Goal: find the biaxial strain in the (001) plane at which the in-plane stress of K2PtBr4 (P4/mmm) reaches 0.336 GPa, within 0.060 GPa. Calculations with PET-MAD-S 1.6 in UPET 0.3.1 answer this. The settings open to us are limited to -2, -1, +1 and +2 %.

At +2 % the result is 0.492 GPa.

Next run: -1 %, chosen because the value is too high and more stretching needs more tensile stress. It gives -0.389 GPa.

Following a straight line through the last two runs, about +1.5 % should hit the target. At +1 %, the nearest setting available, the result is 0.318 GPa.

Target reached within the tolerance after three runs, so no further runs are needed.